Search over biaxial strain in the (0001) plane for the mean nearest-neighbour distance of La2O3 (P-3m1)

La2O3 (P-3m1), mean nearest-neighbour distance. Want 2.4653 Å, within 0.0020 Å. Will scan biaxial strain in the (0001) plane. PW91 calculations in SIESTA. The available settings are 0, +1, +2 and +3 %. Nothing in between can be run.

At 0 % the value is 2.4512 Å. Value too low at this point. Stretching a crystal usually moves its atoms apart, so we try +2 % next. The run gives 2.4824 Å.

A line through the last two points hits the target near +0.9 %. Closest option is +1 %. Got 2.4664 Å. That is within the tolerance. We stop here.